Which of 11 point defects in crystals that contain sulfur has a change in volume per atom of -0.54 %, within 0.10 %? To find out, I calculated the change in volume per atom of the candidates one at a time with PBE+D3(BJ) in GPAW. Earlier calculations provide the distance to the site's neighbours for all of the candidates, which I list here.

| candidate | crystal structure | defect | mean distance to neighbours (Å) |
|---|---|---|---|
| TaMoS4 | P-6m2 | 6.25% As | 2.6394 |
| NbVW2S8 | Pmm2 | 12.5% As | 2.6781 |
| MoS2 | P6_3/mmc | P-doped, cell of 24 atoms | 2.4121 |
| W2Se3S | P3m1 | 8.33% Br | 2.6292 |
| Mo2TeSe2S | P3m1 | 8.33% V | 2.4289 |
| VMoSeS3 | P3m1 | Ga-doped, cell of 24 atoms | 2.5152 |
| WSeS | Cm | 12.5% As | 2.5531 |
| Sn4Se5S3 | Cm | Br-doped, cell of 24 atoms | 2.8937 |
| ZnPbSeS | P3m1 | 12.5% Al | 2.3660 |
| Ge4SeS7 | P3m1 | 3.57% P | 2.4360 |
| Sn2TeSeS2 | P3m1 | 25% Ga, +1% biaxial strain in the (0001) plane | 2.9192 |

To choose the next candidate, I relied on earlier results for point defects in crystals that contain sulfur: those with a larger distance to the site's neighbours mostly show a larger change in volume per atom.

The first calculation, for Ga-doped VMoSeS3, gave 1.77 %. The result being too high, the next candidate was P-doped MoS2, which has a smaller distance to the site's neighbours (2.4121 Å). It gave -1.15 %. The last two results, taken on a straight line, point to a distance to the site's neighbours of about 2.4336 Å. With 2.4360 Å, Ge4SeS7 with 3.57% P comes nearest of the remaining candidates, and its result was -0.41 %. To bring the value down, the next crystal needed a smaller distance to the site's neighbours. I took Mo2TeSe2S with 8.33% V, with 2.4289 Å, and the result was -0.60 %. This is the crystal I was looking for, so the search ends here.